**Searching crystals that contain selenium for a target band gap**

Using WC in Elk, we calculated the band gap for one candidate at a time in order to find which of 8 crystals that contain selenium reaches 0.5 eV within 0.1 eV. Prior to these calculations, all structures were relaxed with PBE.

The following table gives the known mean atomic mass of each candidate.

```
candidate           mean atomic mass (u)
HfSe2 (fluorite)                   112.1
MgSe (rock salt)                    51.6
CdSe (zinc blende)                  95.7
Sc2CdSe4 (P-42m)                    74.0
HgSnSe2 (R-3m)                     119.3
AlNi2Se2 (I4/mmm)                   60.5
Mg2ZnCdSe4 (P-42m)                  67.8
Mg2SeS (P4/mmm)                     39.9
```

Earlier data for crystals that contain selenium suggest that the mean atomic mass and the band gap vary in opposite directions: where the mean atomic mass is higher, the band gap is mostly smaller. The choice of candidates followed this pattern. For the first candidate, HgSnSe2, the calculation gave 0.0 eV. Since the value was too low, CdSe was calculated next, its mean atomic mass of 95.7 u being lower. The result was 0.3 eV. Fitting a straight line to the last two results suggests a mean atomic mass of roughly 80.0 u. Sc2CdSe4, at 74.0 u, is the closest of the candidates left and gave 1.6 eV. On the basis of the results obtained so far and the rule that guided the search, the sought crystal should have a mean atomic mass between 74.0 u and 95.7 u. None of the untried candidates falls within this range. The closest value found was that of CdSe, at 0.3 eV.